Question: at which biaxial strain in the (10-10) plane does the volume per atom of Si5Ge2SnC4 (P3m1) reach 14.714 Å³, within 0.020 Å³? Calculations with r2SCAN in the unnamed code are used to answer it. The available settings are restricted to 0, +0.5, +1 and +1.5 %.

The first run, at +1 %, gives 14.596 Å³.

With the result too low, the search turns to the side indicated by physics: stretching a crystal usually gives it more volume. Accordingly, +1.5 % is run next and returns 14.709 Å³.

That lies within the tolerance, so no further run is needed. Total: two runs.